Calculations with PBEsol in VASP are used to find the share of Al replaced by Si that gives Al3SbAsP (P3m1) a lattice parameter c of 10.015 Å, with a tolerance of 0.006 Å. Runs are available at 0, 3.7, 8.33 and 16.67 % and at no intermediate or further settings.

The first calculation is done at 16.67 % and gives 9.796 Å.

The first run used a setting at one end of the available range, and the result was too low. Only settings on one side are therefore left, and 3.7 % was run next. It gave 10.012 Å.

This is within the tolerance, so the search ends after two runs.